# The mean nearest-neighbour distance of crystals that contain phosphorus and the choice of one crystal to match a target

We searched among 11 crystals that contain phosphorus for one with a mean nearest-neighbour distance of 1.944 Å, within 0.020 Å, calculating the mean nearest-neighbour distance of one candidate at a time with PBE+D3 in GPAW. Before any runs were made, the mean atomic mass of every candidate was available, and the table listed it.

| candidate | mean atomic mass (u) |
|---|---|
| Al4SbAs2P (Pm) | 51.31 |
| Al3SbP2 (P3m1) | 44.11 |
| Ga4PN3 (P3m1) | 43.99 |
| AlBPN (R3m) | 20.69 |
| GaAlP2 (P3m1) | 39.66 |
| Si3P4 (P6_3/m) | 29.74 |
| In4PN3 (P3m1) | 66.53 |
| Al4PN3 (P3m1) | 22.62 |
| MgZnPI (P3m1) | 61.89 |
| Ga4SbAs2P (I-42m) | 72.68 |
| Ga6AsP5 (P3m1) | 54.01 |

Among crystals that contain phosphorus, earlier results showed that the mean nearest-neighbour distance was mostly larger where the mean atomic mass was higher. The search followed this trend.

A first run was made for Ga4SbAs2P, giving 2.452 Å.

The last value exceeded the target, so GaAlP2, with its lower mean atomic mass of 39.66 u, was calculated next, giving 2.378 Å.

Being too high, the result led to the choice of Al4PN3, a crystal with a lower mean atomic mass of 22.62 u, which yielded 1.954 Å.

This crystal met the target within the tolerance, and the search ended after three runs.